This section finds the strain along [100] under uniaxial stress that gives AlMo (Cmmm) a minimum optical phonon frequency of 126.45 cm⁻¹, within 2.00 cm⁻¹. All runs used r2SCAN as implemented in VASP 6.6.1. Only 0, +1.5, +3 and +4.5 % are available as settings for the runs.

Starting at 0 %, we obtain 93.06 cm⁻¹. The first run, at one end of the range of settings, gave a value below the target. All remaining settings lay on one side of it. We therefore ran +1.5 % next, which gave 105.26 cm⁻¹. A straight line through the last two runs reaches the target at about +4.1 %. The nearest available setting is +4.5 %, which gives 127.61 cm⁻¹. The result is close enough to 126.45 cm⁻¹, so no further runs were needed.

The table below lists all runs in the order in which they were made.

```
strain (%)	min. optical phonon at Γ (cm⁻¹)
0	93.06
1.5	105.26
4.5	127.61
```